**Finding the biaxial strain in the (0001) plane that gives PtSnS4 (P3m1) a target minimum direct gap**

Target: a minimum direct gap of 2.90 eV for PtSnS4 (P3m1), within 0.01 eV. The setting varied is biaxial strain in the (0001) plane, and each run is carried out with B3LYP in PySCF. All structures were first relaxed with rev-vdW-DF2 and then used unchanged in the calculations. Runs are possible at -3, -2, -1 and 0 % and at no other setting.

Starting at 0 % gives a value of 2.62 eV. With the first run at the limit of the range giving too low a value, the remaining settings all lie on one side of it. Of these, -2 % is taken next. The result is 2.77 eV. A straight line through the last two runs reaches the target at about -3.7 %. The nearest available setting is -3 %, which gives 2.90 eV. This meets the target of 2.90 eV within the tolerance, which concludes the search.